At which biaxial strain in the (100) plane does the strain normal to the plane of In12CuAg2Au (Pmm2) reach 0.914 %, within 0.200 %? This question is answered by calculations with r2SCAN in VASP. The setup permits calculations at -1.6, -0.8, +0.8 and +1.6 %, and no other values can be chosen.

We begin at +0.8 % and obtain -0.755 %.

Because the current value is too low and a crystal that is stretched in a plane usually gets thinner across it, the setting is moved accordingly. The run at -1.6 % gives 1.637 %.

From the last two runs, a linear estimate gives about -0.87 %. The next run is made at -0.8 %, the setting closest to it, with the result 0.854 %.

This result lies within the tolerance of the target, and the search ends here.